Among 11 crystals of space group P4/mmm, we look for one with a formation energy within 0.100 eV/atom of −0.473 eV/atom. Calculations with PBEsol in SIESTA 5.4.2 are run for one candidate at a time. We begin from earlier calculations, which give the following mean nearest-neighbour distance for the candidates.

```
candidate   mean nearest-neighbour distance (Å)
TiVAl2                                    2.713
InCuSn2                                   3.123
Ti2RuMo                                   2.669
NbInNi2                                   2.632
HfNbPb2O6                                 2.197
TaHO2                                     1.906
Cs2CdPbCl6                                2.842
Cd2Hg2SO3                                 2.326
AlCuAg2                                   2.745
Al5RhWMo                                  2.700
K2ZrMoO6                                  2.135
```

For crystals of space group P4/mmm, earlier results show that mean nearest-neighbour distance and formation energy mostly rise together: a larger mean nearest-neighbour distance usually means a higher formation energy. The choice follows from this.

The first candidate is TaHO2, with a formation energy of −1.893 eV/atom. Since the value is too low, we choose Cd2Hg2SO3, whose mean nearest-neighbour distance is larger, at 2.326 Å. Its result is −0.659 eV/atom. This is too low, so the next candidate should have a larger mean nearest-neighbour distance: Ti2RuMo, with 2.669 Å. It gives −0.429 eV/atom. Its value matches the target of −0.473 eV/atom within the tolerance, and the search stops after three runs.